Target: a mean nearest-neighbour distance of 2.6558 Å for Sn4Se3S5 (R3m), within 0.0030 Å. Calculations with MACE-MPA-0 in MACE search over share of Se replaced by Te. Available settings for runs: 0, 33.3, 66.7 and 100 %, and none in between.

Run one: 66.7 %, with 2.6759 Å. The value exceeds the target, and the right direction is not yet clear. At 0 %, the result is 2.6359 Å. On a straight line through the last two points, the target lies at about 33 %. A run at the nearest setting, 33.3 %, gives 2.6563 Å. This is within tolerance of the target, 2.6558 Å, and the search ends after three runs.

The runs above, in sequence:

```
share replaced (%)  mean nearest-neighbour distance (Å)
66.7                                             2.6759
0                                                2.6359
33.3                                             2.6563
```